To find a crystal with an effective electron mass of 0.812 mₑ within 0.010 mₑ among 8 crystals with the cubic perovskite structure, candidates are calculated one after another with TASK in GPAW. Before these calculations, the geometries were relaxed with r2SCAN.

The following table collects the band gap of each candidate from earlier calculations.

```
candidate  band gap (eV)
CsCaBr3             6.52
CsGeCl3             1.36
CsSnBr3             1.30
SrHfO3              5.19
SrSnO3              3.01
SrZrO3              4.63
CsGeI3              0.71
CsPbBr3             2.96
```

The choice is guided by earlier results for crystals with the cubic perovskite structure: in these, a larger band gap mostly comes with a larger effective electron mass.

For CsSnBr3, the first candidate, the result is 0.168 mₑ.

With the result below the target, the search moves to a larger band gap and takes CsCaBr3 (6.52 eV), which gives 0.817 mₑ.

This is the crystal that matches 0.812 mₑ, found after two runs.